We search 9 crystals of space group P4mm for a band gap of 2.3 eV, allowing 0.1 eV either way. One candidate at a time, the band gap is calculated with SCAN in VASP.

From earlier calculations, we already know the mean nearest-neighbour distance of each candidate. The table below lists these values.

```
candidate  mean nearest-neighbour distance (Å)
MnFeCoNi9                                 2.46
HfTiPb2O6                                 2.04
MgTiO3                                    1.87
CaTiPb2O6                                 2.07
TiAlCoPt                                  2.57
TiAlCoAg                                  2.54
ZrTiSn2O6                                 2.02
CaTiO3                                    1.99
MgZrO3                                    2.01
```

We can use what earlier results tell us about crystals of space group P4mm. In these, the ones with a larger mean nearest-neighbour distance mostly have a smaller band gap, and this steers the search.

We begin with MgZrO3, which gives 2.8 eV. The value lies above the target, so we turn to CaTiPb2O6, whose mean nearest-neighbour distance of 2.07 Å is larger. It comes out at 0.8 eV. Drawing a straight line through the last two results, we expect the target near a mean nearest-neighbour distance of 2.02 Å. The closest remaining candidate is ZrTiSn2O6, at 2.02 Å, which gives 1.3 eV. After three runs, we have to stop here. The results and the search rule point to a mean nearest-neighbour distance somewhere from 2.01 Å to 2.02 Å, and no candidate we have not yet tried lies in that window. The nearest we came was MgZrO3's value of 2.8 eV.